Here we look for the share of V replaced by Ta at which the density of states near the Fermi level of V (bcc) equals 1.40 states/eV per atom, within 0.01 states/eV per atom, based on PBEsol calculations in VASP. Runs are available only at the following settings: 0, 25, 50, 75 and 100 %.

The first run, at 25 %, gives 1.55 states/eV per atom. That is too high. One run does not show which way to go, so a second run follows at 75 %. It gives 1.40 states/eV per atom. The result lies within the tolerance, and the search is finished.